The strain along [001] under uniaxial stress required for a given minimum direct gap of ZrHfO4 (P-4m2)

The aim is to establish the strain along [001] under uniaxial stress for which the minimum direct gap of ZrHfO4 (P-4m2) lies within 0.003 eV of 6.341 eV. To this end, runs at several settings were made with HSE06@PBE in GPAW 26.7.0. Structural relaxation preceded these calculations and was carried out with PBE. Only the settings -1.6, -0.8, 0, +0.8 and +1.6 % are accessible to calculation.

A first calculation at -1.6 % yields 6.254 eV. The search began at a setting at the edge of the range, where the value proved too low. This leaves settings on a single side, of which -0.8 % comes next. Its result is 6.333 eV. The last step went in the right direction but not far enough. The next run, at +0.8 %, gives 6.364 eV. The target is bracketed by the runs at -0.8 % and +0.8 %. A run at the intermediate setting 0 % yields 6.346 eV. For the neighbouring settings -0.8 % and 0 %, the results lie on either side of the target of 6.341 eV. Neither is close enough to it. A linear estimate puts the target at about -0.31 %, and the closest of the available settings is 0 %, which gives 6.346 eV.